Identification of a crystal with a given maximum zone-centre phonon frequency without LO shift from among crystals that contain cobalt

From 11 crystals that contain cobalt, a crystal is to be identified whose maximum zone-centre phonon frequency without LO shift is 238 cm⁻¹, within 6 cm⁻¹. The maximum zone-centre phonon frequency without LO shift is obtained one candidate at a time from PET-OMat-S calculations in UPET 0.3.1.

The mean atomic mass is known for every candidate and is given in the following table.

```
candidate,structure,mean atomic mass (u)
Al6Co2NiIr3,P-3m1,76.3
Co2NiPt,I4/mmm,92.9
Al2CoRu,Heusler,53.5
TiCo2Si2,I4/mmm,44.4
NbAl6Co,C2/m,39.2
Al2Co2NiCu,P-4m2,49.0
Fe2Co3Au3,P4mm,109.9
TiCo3,Cu3Au type,56.2
Fe2Co3Ni2,I4mm,58.0
AlCo,P2_13,43.0
Fe3Co2Pd,P4/mmm,65.3
```

Among crystals that contain cobalt, the maximum zone-centre phonon frequency without LO shift has in earlier results mostly fallen as the mean atomic mass rises, and the search is guided accordingly. Starting with AlCo, the calculated maximum zone-centre phonon frequency without LO shift is 399 cm⁻¹. Since the value is too high, a candidate with a higher mean atomic mass is chosen, namely Al6Co2NiIr3 (76.3 u). The calculation gives 342 cm⁻¹. The result lies above the target. The next choice is therefore Fe2Co3Au3, whose mean atomic mass of 109.9 u is higher. Its result is 231 cm⁻¹. The result lies below the target. The next choice is therefore Co2NiPt, whose mean atomic mass of 92.9 u is lower. Its result is 241 cm⁻¹. As this agrees with the target value of 238 cm⁻¹ within the tolerance, this crystal is the one sought.